**Tuning the pressure of Ti (Pm-3m) by volume per atom**

This search determines the volume per atom that gives Ti (Pm-3m) a pressure of 0 GPa within 2 GPa. Each run is a revPBE calculation in VASP 6.6.1. The available settings are limited to 10.495, 16.722, 19.003, 20.523 and 21.283 Å³.

The search begins at 10.495 Å³, which gives 120 GPa. The last result is too high. Given that a smaller volume means a higher pressure, the search moves to 16.722 Å³. This setting yields 12 GPa. The change was in the right direction but too small. A run further on, at 20.523 Å³, gives -5 GPa. A linear estimate based on the last two runs gives roughly 19.41 Å³. The next run uses 19.003 Å³, nearest to that, and yields 0 GPa. With this result the target of 0 GPa is met within the tolerance, after four runs in total.